**The band gap of crystals of three elements: looking for a match**

We search 11 crystals of three elements for a band gap of 4.480 eV, allowing 0.200 eV either way. One candidate at a time, the band gap is calculated with r2SCAN in Quantum ESPRESSO 7.5. The structures used here come from an earlier relaxation with PBE.

The table below lists the mean atomic mass of each candidate, which is already known.

```
candidate         mean atomic mass (u)
MgZnF4 (P-42_1m)                 27.61
Na2LiF3 (P-3m1)                  18.32
CsCu3O2 (P-3m1)                  59.26
Nb5Cu4Si4 (I4/m)                 63.93
Fe6CoPt (P4/mmm)                 73.64
RbKCl2 (P4/mmm)                  48.87
ZrTiSi2 (Pmm2)                   48.82
VMoN2 (P-3m1)                    43.73
BaCdF4 (P4/mmm)                  54.29
Cs2NiF6 (Fm-3m)                  48.72
ZnCo3C (Pm-3m)                   50.84
```

Earlier results show that, for crystals of three elements, the band gap is mostly smaller where the mean atomic mass is higher. This is the rule we use to pick candidates.

1. First up is RbKCl2. Its band gap is 5.399 eV.
2. Too high. The next candidate should have a higher mean atomic mass, so we pick BaCdF4, with 54.29 u, and get 4.344 eV.

This is the crystal that meets the target, found after two runs.